We want to find the biaxial strain in the (0001) plane at which GaIn2N3 (P-3m1) has a band gap of 0.555 eV, within 0.010 eV. The runs are done with PBEsol, using VASP 6.6.1. We should keep in mind that runs can only be made at the following settings: -2, -1, 0, +1 and +2 %.

A first run at 0 % yields 0.427 eV. That is too low, and from one run we cannot tell which way to go. So we try -1 % as well, which gives 0.525 eV. We are closer, though not yet there. Continuing to -2 %, we find 0.560 eV. The result is close enough to the target of 0.555 eV, and no further runs are needed. For exactly 0.555 eV, interpolation between the runs gives a setting of about -1.86 %.